## Progress on a search of crystals of space group Pm-3m by mean nearest-neighbour distance

Among 11 crystals of space group Pm-3m, we want one with a mean nearest-neighbour distance of 2.63 Å, accepting a deviation of up to 0.01 Å. The candidates are run one by one with SevenNet-l3i5 in SevenNet 0.13.0. Below is the mean atomic mass of each candidate, which is available before any of the new calculations.

| candidate | mean atomic mass (u) |
|---|---|
| ZnCo3C | 51 |
| AlFe3C | 41 |
| ScGa3N4 | 39 |
| Pt4Se3S | 131 |
| CoRu3Si8 | 49 |
| TiV3N4 | 32 |
| Zr3VN4 | 48 |
| SrB6 | 22 |
| Mn3SnC | 59 |
| Hf3VN4 | 80 |
| Ti3VN4 | 31 |

We let earlier results guide the search. For crystals of space group Pm-3m, those with a higher mean atomic mass have mostly shown a larger mean nearest-neighbour distance.

The search begins with ZnCo3C, with a mean nearest-neighbour distance of 2.02 Å.

The result is below the target, which points to a crystal with a higher mean atomic mass. Next is Pt4Se3S (131 u), giving 2.63 Å.

This is within the tolerance, so this crystal is the one sought.